**Using the pressure to bring the lattice parameter c of In4Sb3As (P-4m2) to a chosen value**

We wanted to find the pressure at which In4Sb3As (P-4m2) had a lattice parameter c of 12.767 Å, give or take 0.010 Å. For that we ran PBE in VASP. Only the settings 0, 1, 2 and 3 GPa are admissible for the calculations.

At 0 GPa, the starting point, the calculation gave 12.977 Å. At this point the value was too high. We knew that pressure usually shortens the lattice parameters, so we moved to 1 GPa, which gave 12.869 Å.

The linear estimate from the last two runs put the target at about 1.9 GPa, so we went to 2 GPa, the nearest available setting. That gave 12.773 Å. So we had hit the target within the tolerance and stopped.